# Searching over biaxial strain in the (0001) plane for a target minimum direct gap in Al2GaInP4 (P3m1)

I looked for the biaxial strain in the (0001) plane at which Al2GaInP4 (P3m1) has a minimum direct gap of 2.420 eV, allowing 0.030 eV either way, and used PBE0 in PySCF for every run. I took the crystal structures as relaxed with PBEsol and did not relax them again. Runs can be done at -1.5, 0, +1.5 and +3 % and at no other setting.

My first run was at 0 %. It gave 2.628 eV. The value is too high, and one run alone does not show the direction. A second run at −1.5 % gave 2.797 eV. Drawing a straight line through the last two results, I expected the target near +1.8 %. The closest setting I could use was +1.5 %, which gave 2.441 eV. Since this lies within the tolerance, no further runs were needed. The search took three runs in total.